We determine, through calculations with PBEsol in GPAW 26.7.0, the biaxial strain in the (110) plane at which the in-plane stress of MnPt (P4/mmm) equals 1.296 GPa within 0.300 GPa. Because the runs could be performed only at -1, -0.5, +0.5 and +1 %, the search for the wanted value is restricted to these settings.

The first run, at -0.5 %, gives -1.378 GPa. The value so far was too low. Because more stretching needs more tensile stress, the next run used +1 %, which gave 2.490 GPa. Drawing a straight line through the last two results places the target near +0.54 %. The run at +0.5 %, the nearest possible setting, gives 1.294 GPa. That is close enough to the target of 1.296 GPa, and the search is complete after three runs.